Adjusting the pressure to set the density of SrTi2SnO6 (P4/mmm)

Using CHGNet 0.3.0 in the chgnet package, we look for the pressure at which the density of SrTi2SnO6 (P4/mmm) equals 5.45 g/cm³ to within 0.01 g/cm³. Keep in mind that calculations can be run only at 0, 2, 4 and 8 GPa, so the answer has to be one of these settings.

A first run at 0 GPa yields 5.38 g/cm³. The result so far is too low, and pressure raises the density. On that basis the search continues with 4 GPa, which returns 5.51 g/cm³. A linear estimate from the last two runs puts the target near 2.2 GPa. We run at 2 GPa, the closest setting available, and get 5.45 g/cm³. With this result inside the tolerance, the search is complete. It took three runs in total.